The question is at which biaxial strain in the (100) plane the minimum direct gap of W2Mo2SeS7 (Cm) comes to 1.26 eV, within 0.02 eV. It is settled by PBE+D3(BJ) calculations run in VASP 6.6.1. Runs are possible only at 0, +1, +2 and +3 %.

At +3 % the result is 0.94 eV.

+2 % comes next, because the first run, made at an extreme setting, gave too low a value and left settings on one side only. Result: 1.09 eV.

The last two runs give a linear estimate of about +0.9 %. Nearest available: +1 %, with 1.21 eV.

Moving further in the same direction, to 0 %, gives 1.29 eV.

No setting meets the target of 1.26 eV. The results of 0 % and +1 %, neighbouring settings, lie on either side of it, but neither is within the tolerance. Closest is 0 %, with 1.29 eV. A straight line between the two results reaches 1.26 eV at about +0.4 %.